We want to find the biaxial strain in the (001) plane at which SiC (zinc blende) has a maximum zone-centre phonon frequency without LO shift of 796 cm⁻¹, allowing 2 cm⁻¹ either way. Each run is a calculation with PBEsol in SIESTA. Runs are available at 0, +1, +2 and +3 % and at no other settings.

A first calculation at +3 % yields 774 cm⁻¹. The value from the first run, made at the end of the range, is too low. The remaining settings all lie on one side, so +2 % comes next. It yields 786 cm⁻¹. From a linear estimate through the last two runs we get about +1.2 %, so we run at the nearest available setting, +1 %. It gives 797 cm⁻¹. This lies within the tolerance, so we are done.